**Finding a crystal with the right maximum zone-centre phonon frequency without LO shift among crystals of the NiAs type**

Using PET-OMAD-S in UPET, we calculate the maximum zone-centre phonon frequency without LO shift of one candidate at a time, looking among 15 crystals of the NiAs type for one that gives 316.73 cm⁻¹ within 20.00 cm⁻¹.

Before starting, it helps to list what we already know: the mean atomic mass of every candidate.

```
candidate  mean atomic mass (u)
PtPb                        201
HfN                          96
LiAs                         41
ZrN                          53
RhTe                        115
PdSb                        114
NiS                          45
AlAg                         67
AuSn                        158
TaN                          97
CoSb                         90
GaAs                         72
TiS                          40
VAs                          63
PtSn                        157
```

Earlier results tell us something helpful about crystals of the NiAs type: those with a higher mean atomic mass mostly have a lower maximum zone-centre phonon frequency without LO shift. We let this guide the search. Starting with AuSn, we get a maximum zone-centre phonon frequency without LO shift of 158.53 cm⁻¹. We are below the target, so we go to RhTe, whose mean atomic mass of 115 u is lower. This gives 205.86 cm⁻¹. To bring the value up toward the target, we try CoSb, with a lower mean atomic mass of 90 u. The result is 270.94 cm⁻¹. From a linear estimate through the last two points, the target lay near a mean atomic mass of 72 u. The nearest candidate left was GaAs, with 72 u. Its result was 174.57 cm⁻¹. With GaAs, the search moved away from the target despite the rule of thumb. The mean atomic mass does not decide everything, and we continue. We are below the target, so we go to LiAs, whose mean atomic mass of 41 u is lower. This gives 586.12 cm⁻¹. If the mean atomic mass and the result were linked by a straight line, the target would sit at about 61 u. We choose VAs, whose mean atomic mass of 63 u is closest, and get 319.05 cm⁻¹. The search ends with VAs, at 319.05 cm⁻¹. That meets the target, and it needed six runs.